Task: among 9 crystals that contain aluminium, locate one whose formation energy lies within 0.0400 eV/atom of -0.4288 eV/atom. Each candidate gets its own r2SCAN+rVV10 calculation in the unnamed plane-wave code. Below, the table gives each candidate with its mean nearest-neighbour distance from earlier calculations.

```
candidate	mean nearest-neighbour distance (Å)
Al3B4N7 (Cm)	1.52
Al2In4As5P (P3m1)	2.52
Al5As3P2 (R3m)	2.40
AlRu5 (P-6m2)	2.62
GaAlP2 (P3m1)	2.36
CaHfAl2O6 (P4/mmm)	1.96
Al3NiCuRh (Cmcm)	2.46
ScAl3Ga2N6 (C2/m)	2.03
AlGaSbN (P3m1)	2.11
```

For crystals that contain aluminium, earlier results link a larger mean nearest-neighbour distance to a higher formation energy in most cases. That guides which candidate comes next. CaHfAl2O6 goes first, with a formation energy of -3.2641 eV/atom. That is too low, so we move to a crystal with a larger mean nearest-neighbour distance: Al2In4As5P, at 2.52 Å. It gives -0.4174 eV/atom. This crystal fits -0.4288 eV/atom, so the search closes after two runs.